To find the share of O replaced by Se for which the shear modulus of SrO (rock salt) is 36.46 GPa (within 2.00 GPa), I ran a series of PBEsol calculations in VASP 6.6.1. Only 0, 25, 50, 75 and 100 % can be used as settings.

A first run at 0 % results in 59.95 GPa.

First run: an extreme setting, and the value is too high. There is nothing further out in that direction, so the search moves the other way. 50 % gives 37.70 GPa.

That is close enough to the target of 36.46 GPa, and no further runs were needed.